We search 14 crystals that contain cadmium for a density of states near the Fermi level of 0.387 states/eV per atom within 0.010 states/eV per atom. The density of states near the Fermi level of each candidate is calculated separately with WC in GPAW 26.7.0. The structures were not relaxed with the method used here but with r2SCAN. The table gives the known mean atomic mass for every candidate.

```
candidate          mean atomic mass (u)
Ga2CdSnO6 (P-6m2)                    47
Cd3TeSeS (P3m1)                      96
Zn2CdSb2 (P-3m1)                     97
In2CdGeO6 (P-6m2)                    51
CdHg2SnTe4 (Pmmm)                   143
Ba2CdGeO5 (Pmm2)                     60
CdHg2SnS4 (Pmmm)                     95
In2CdSnO6 (P-6m2)                    56
Cd2TeSe (P4/nmm)                    108
LiCdPtSn (F-43m)                    108
Mg2CdBi2 (P-3m1)                    116
InCdCuO3 (P3m1)                      56
MgCdCu2O4 (P4mm)                     41
ScCd3 (P6_3/mmc)                     96
```

The choice of candidates is guided by earlier results for crystals that contain cadmium. In these, the density of states near the Fermi level is mostly higher when the mean atomic mass is higher.

For LiCdPtSn, the first candidate, the density of states near the Fermi level is 0.243 states/eV per atom. This result is too low, so the next candidate should have a higher mean atomic mass. It is CdHg2SnTe4, with a mean atomic mass of 143 u, and gives 0.382 states/eV per atom. The crystal therefore meets the target. No further candidates were examined.